## Finding a target lattice parameter c for Ga6Se7 (P2_1/m) by varying the pressure

Here we search for the pressure that gives Ga6Se7 (P2_1/m) a lattice parameter c of 16.5930 Å, with a tolerance of 0.0400 Å, by running PBEsol calculations in GPAW. Runs are available at 0, 2, 4 and 8 GPa and at no other settings.

To begin, we try 4 GPa. The result is 16.0752 Å. A value that is too low can be corrected with some basic physics: pressure usually shortens the lattice parameters. So we move to 2 GPa. This gives 16.2817 Å. A linear estimate from the last two runs points to about -1.0 GPa. The nearest setting available is 0 GPa, and there the result is 16.5890 Å. That is within the tolerance, and no further runs are needed.

To close this part, the following table gathers all the runs in the order they were carried out.

| pressure (GPa) | c (Å) |
|---|---|
| 4 | 16.0752 |
| 2 | 16.2817 |
| 0 | 16.5890 |